Tuning the lattice parameter a of FeC5O5 (C2/c) by pressure

This search looks for the pressure at which the lattice parameter a of FeC5O5 (C2/c) hits 10.8168 Å to within 0.0500 Å, using PET-OMAD-S+D3(BJ) as implemented in UPET 0.3.1. Only 0, 1.5, 3 and 4.5 GPa are available as settings for a run.

A first calculation at 0 GPa yields 11.7428 Å. The current result is too high. It helps to recall that pressure usually shortens the lattice parameters. Following that, we moved to 1.5 GPa, with a result of 11.2199 Å. A straight line through the last two runs reaches the target at about 2.7 GPa. The nearest setting we can use is 3 GPa, and it gives 11.0128 Å. From the last two runs, a straight line predicts the target at roughly 4.4 GPa. The nearest setting on offer is 4.5 GPa. It yields 10.8203 Å. That is close enough to 10.8168 Å to count, so the search ends after four runs.